For KInPd (half-Heusler), the pressure is to be found at which the density comes to 5.43 g/cm³ ± 0.03 g/cm³. Each setting is calculated with PBE in GPAW 26.7.0. The possible settings for a run are limited to 0, 1.5, 3 and 4.5 GPa, so the answer has to be found among these values.

We begin at 0 GPa, which yields 4.98 g/cm³. So far the result is too low. It is known that pressure raises the density. The search therefore continues with 1.5 GPa, and the calculation returns 5.21 g/cm³. Assuming a straight-line dependence through the last two runs, the target would be met at about 2.9 GPa. At 3 GPa, the nearest available setting, the result is 5.42 g/cm³. With this the target of 5.43 g/cm³ is met within the tolerance, and the search is complete.